**Screening crystals that contain germanium for a target longitudinal speed of sound**

Target: a longitudinal speed of sound of 7.51 km/s, within 0.10 km/s, among 9 crystals that contain germanium. Candidates are calculated one at a time with PET-OMat-S in UPET 0.3.1.

Candidates and their known mean atomic mass:

<table>
<tr><th>candidate</th><th>structure</th><th>mean atomic mass (u)</th></tr>
<tr><td>Si8Ge3Sn</td><td>Cm</td><td>46.77</td></tr>
<tr><td>AuRuGe2</td><td>Pmn2_1</td><td>110.82</td></tr>
<tr><td>Ge3C</td><td>R3m</td><td>57.48</td></tr>
<tr><td>Si4GeC3</td><td>P-4m2</td><td>27.63</td></tr>
<tr><td>Mn3Ru3Ge2</td><td>Amm2</td><td>76.66</td></tr>
<tr><td>Ca2AuGe</td><td>Amm2</td><td>87.44</td></tr>
<tr><td>SiGeSnN4</td><td>P2_1/m</td><td>39.35</td></tr>
<tr><td>ZrNiGe</td><td>P6_3mc</td><td>74.18</td></tr>
<tr><td>Co4Si3Ge</td><td>Pm</td><td>49.08</td></tr>
</table>

Earlier results for crystals that contain germanium show that those with a higher mean atomic mass mostly have a lower longitudinal speed of sound. This guides the choice of candidates.

First candidate: Co4Si3Ge. Its longitudinal speed of sound is 6.54 km/s. That is too low. Next comes a crystal with a lower mean atomic mass: SiGeSnN4, at 39.35 u. It gives 7.26 km/s. The last two results, joined by a straight line, place the target near a mean atomic mass of 35.97 u. Si4GeC3, with 27.63 u, is closest of those left. Result: 8.44 km/s. In total, three runs were made. The wanted mean atomic mass was expected between 27.63 u and 39.35 u, judging by the results and the rule that directed the search. The untried candidates all lie outside this range. The closest result belongs to SiGeSnN4: 7.26 km/s.